## Matching a target formation energy within a set of crystals of space group P4/mmm

The task is to find, among 13 crystals of space group P4/mmm, a crystal with a formation energy of -0.5064 eV/atom, within 0.1000 eV/atom. Each candidate is calculated in turn with RPA@r2SCAN in VASP. All calculations start from structures relaxed earlier with r2SCAN. Here are the candidates together with their known mean atomic mass.

```
candidate  mean atomic mass (u)
FeSi2                        37
CaCuO2                       34
CdCoO2                       51
VGa                          60
IrW                         188
Al2CuRu                      55
Ta3Co2Cu                    121
CaHgF4                       53
SrCaO2                       40
TaCo2Cu                      91
TaAu                        189
AlCu3                        54
Al4GaCo5                     47
```

Earlier results give us a hint for crystals of space group P4/mmm. Those whose mean atomic mass is higher mostly have a formation energy that is higher, so we pick candidates with that in mind.

The first candidate is CaHgF4, with a formation energy of -2.8362 eV/atom. The value falls short, so we look for a higher mean atomic mass. IrW has 188 u and gives -0.2809 eV/atom. We need to come down, so we try a lower mean atomic mass: Ta3Co2Cu at 121 u, which gives 0.0154 eV/atom. The result for Ta3Co2Cu moved away from the target, against the rule of thumb, so the mean atomic mass is not all that counts. The search goes on. We need to come down, so we try a lower mean atomic mass: TaCo2Cu at 91 u, which gives -0.0574 eV/atom. With the result above the target, the next choice is Al2CuRu, which has a lower mean atomic mass of 55 u. Its result is -0.5215 eV/atom. That meets the target of -0.5064 eV/atom, and this crystal is the one we were after.